At which biaxial strain in the (001) plane does the mean nearest-neighbour distance of MgZnAl4O8 (F-43m) reach 1.927 Å, within 0.001 Å? Calculations with MACE-MPA-0+D3(BJ) in MACE should answer this. Only a fixed set of settings can be run here: 0, +1.2, +2.4 and +3.6 %.

At +3.6 %, the result is 1.908 Å. Too low on the first run, at the edge of the range. Only one direction is left to search. With +2.4 %, the result is 1.914 Å. Going by a straight line through the last two results, the target should be near −0.2 %. At 0 %, the nearest setting, we get 1.927 Å. This meets the target, and we stop.